I sought the pressure at which the lattice parameter a of RhRu (C2) comes to 7.95 Å with a tolerance of 0.01 Å, running AM05 calculations in VASP 6.6.1 at several settings. The available data are limited to the settings 0, 4, 8, 12 and 16 GPa.

A first calculation at 4 GPa yields 8.01 Å. The search has so far produced a value that is too high. As pressure usually shortens the lattice parameters, the setting to try next is 12 GPa. Its result is 7.95 Å. With this result inside the tolerance, no further runs are needed. The search took two runs.